To find the biaxial strain in the (0001) plane that gives AlIn4P5 (R3m) a density of 4.34 g/cm³ (within 0.01 g/cm³), we ran a series of GFN1-xTB calculations in tblite. Only the settings -3, -2, -1 and 0 % can be used here, so any value in between has to be judged from these runs.

The first run, at 0 %, gives 4.19 g/cm³. At this point the result is too low. It is known that stretching a crystal usually lowers its density. Following that, the next run uses -1 %, and the value there is 4.24 g/cm³. Fitting a straight line to the last two runs gives about -3.0 %. The nearest available setting, -3 %, yields 4.35 g/cm³. This is acceptably close to the target of 4.34 g/cm³, so the search is complete.